The question is which of 15 crystals that contain iron has a density of states near the Fermi level of 0.667 states/eV per atom, within 0.030 states/eV per atom. The density of states near the Fermi level is calculated with WC in SIESTA, one candidate at a time. The mean atomic mass is already known for every candidate, as listed below.

| candidate | structure | mean atomic mass (u) |
|---|---|---|
| Fe3Au | Cu3Au type | 91.1 |
| Zr2V3Fe | R-3m | 65.2 |
| FeCo3 | Cmmm | 58.2 |
| FePt | CsCl type | 125.5 |
| FeRh | CsCl type | 79.4 |
| Fe3CoB4 | Pm | 33.7 |
| Al3GaFeNi3 | P4mm | 47.8 |
| FeHSe2 | Pnnm | 53.7 |
| MnFePd2 | I-4m2 | 80.9 |
| Sr2TaFeO6 | P4/mmm | 50.8 |
| TaFe3 | Fm-3m | 87.1 |
| FeTe | rock salt | 91.7 |
| MnFeCo3Ni3 | R-3m | 58.0 |
| FeNi3 | Pmmm | 58.0 |
| FeNi | WC type | 57.3 |

To pick the next candidate, it helps that earlier results for crystals that contain iron show the density of states near the Fermi level mostly rising with the mean atomic mass: a higher mean atomic mass tends to mean a higher density of states near the Fermi level. A first run on MnFeCo3Ni3 yields 1.117 states/eV per atom. To bring the value down, Fe3CoB4 is next, as its mean atomic mass is lower (33.7 u). The result is 0.683 states/eV per atom. This crystal matches 0.667 states/eV per atom within tolerance, which ends the search.